### Adjustment of strain along [001] under uniaxial stress to obtain a given uniaxial stress in HfTi2VO8 (Pmmm)

For HfTi2VO8 (Pmmm), the strain along [001] under uniaxial stress is sought at which the uniaxial stress equals -3.79 GPa, with a tolerance of 0.70 GPa. The values are obtained from calculations with PBE in VASP. Only the settings -2, -1, +1 and +2 % are accessible to calculation.

The search begins at -2 %, where the result is -7.97 GPa. It is known that more stretching needs more tensile stress. As the value at this stage is too low, the search proceeds to -1 %, which gives -3.83 GPa. The target is thereby reached within the tolerance, and the search closes after two runs.